**The estimated Vickers hardness across crystals that contain nitrogen and a match to the target**

My goal was to find, among 9 crystals that contain nitrogen, one whose estimated Vickers hardness comes to 8.0 GPa within 0.4 GPa. I ran PET-OMat-S+D3(BJ) calculations in UPET for one candidate at a time.

For each candidate, the bulk modulus is known from calculations done before:

| candidate | bulk modulus (GPa) |
|---|---|
| Si4GeSnN8 (Pm) | 183.75 |
| AlGaPN (P3m1) | 108.11 |
| GaN (wurtzite) | 174.16 |
| AlGa4In2N7 (Imm2) | 161.58 |
| Ga2InN3 (P3m1) | 151.64 |
| GaInN2 (P3m1) | 143.32 |
| In5As3N2 (C2) | 73.74 |
| AlN (wurtzite) | 195.80 |
| Al4P3N (Amm2) | 96.91 |

For crystals that contain nitrogen, previous results suggest that a higher bulk modulus tends to mean a higher estimated Vickers hardness, and I picked candidates accordingly.

First up was GaN, at 17.4 GPa. That was too high. I tried Al4P3N next, with a bulk modulus of 96.91 GPa, which is lower, and found 7.5 GPa. A linear estimate from the two latest results gives a bulk modulus near 100.81 GPa. I picked AlGaPN, whose bulk modulus of 108.11 GPa is closest, and found 8.1 GPa. That makes this the crystal I was after, matching 8.0 GPa closely enough.